Here is the search for a minimum direct gap of 6.885 eV, within 0.100 eV, among 8 crystals that contain rubidium. Each candidate was calculated in turn with HSE06 in PySCF 2.15.1. These calculations start from structures that had already been relaxed with r2SCAN. Below is the mean atomic mass of each candidate, which was known beforehand.

```
candidate,structure,mean atomic mass (u)
RbBr,rock salt,83
RbI,rock salt,106
RbClO3,R3m,34
Rb2S,antifluorite,68
RbSrCO3F,P-6m2,36
RbCl,rock salt,60
Rb2Te,antifluorite,100
Rb2Se,antifluorite,83
```

The guide here was a trend from earlier results for crystals that contain rubidium, in which a higher mean atomic mass mostly comes with a smaller minimum direct gap.

Starting with RbBr, I got a minimum direct gap of 5.432 eV. Too low, so I picked RbCl, whose mean atomic mass of 60 u is lower. Its result was 6.179 eV. Going by a straight line through the last two results, a mean atomic mass of about 38 u should hit the target. That made RbSrCO3F, with 36 u, the next choice, and it gave 6.074 eV. With RbSrCO3F, the value went the wrong way despite the rule of thumb. The mean atomic mass evidently isn't the whole story. To bring the value up, I chose RbClO3, with a lower mean atomic mass of 34 u, and it gave 6.851 eV. That puts it within the tolerance, so I stopped the search with this crystal.